**Choosing among films with (001) faces to match a set ionisation energy**

This page records a search among 10 films with (001) faces for an ionisation energy of 4.789 eV, with a tolerance of 0.200 eV. Each candidate is calculated in turn with PBE in Quantum ESPRESSO. Earlier calculations give the following band gaps for the candidates.

```
candidate,crystal structure,film,band gap (eV)
YScAlN3(001),–,"13 Å, Y at the surface",0.2
LiInO2(001),I4_1/amd,7.1 Å,0.9
Sc2InN3(001),–,"14 Å, In at the surface",0.3
CO2(001),P4_12_12,4.2 Å,5.2
ScNbO4(001),I4_1/a,10.6 Å,3.3
ZrO2(001),I4_1/amd,5.4 Å,3.5
BiVO4(001),I4_1/a,11.8 Å,2.3
BaO2(001),I4/mmm,13.8 Å,2.4
Sn(001),diamond,"10.0 Å, H-capped",0.4
MgWO4(001),P2/c,5.0 Å,4.4
```

Previous results for films with (001) faces point to a trend: a larger band gap mostly comes with a higher ionisation energy. The search follows this trend.

The first candidate is ScNbO4(001), and its ionisation energy comes out as 7.609 eV. This is above the target, so we move to a crystal with a smaller band gap, namely Sn(001) (0.4 eV), which gives 4.837 eV. The result meets the target of 4.789 eV, so this is the crystal we wanted.